# Biaxial strain in the (010) plane needed for a chosen minimum direct gap in W3MoSe8 (Imm2)

This search finds the biaxial strain in the (010) plane for which the minimum direct gap of W3MoSe8 (Imm2) equals 1.48 eV within 0.01 eV. Calculations: GFN1-xTB, tblite. The search is limited to -2.25, -1.5, -0.75 and 0 %. Runs at other settings are not possible.

Starting at -0.75 % yields 1.42 eV. The value is too low, but the direction is not yet known. A second run at -1.5 % gives 1.35 eV.

A straight line through the last two runs reaches the target near -0.11 %. The closest available setting is 0 %, which gives 1.48 eV. That matches 1.48 eV within the tolerance, and the search is done.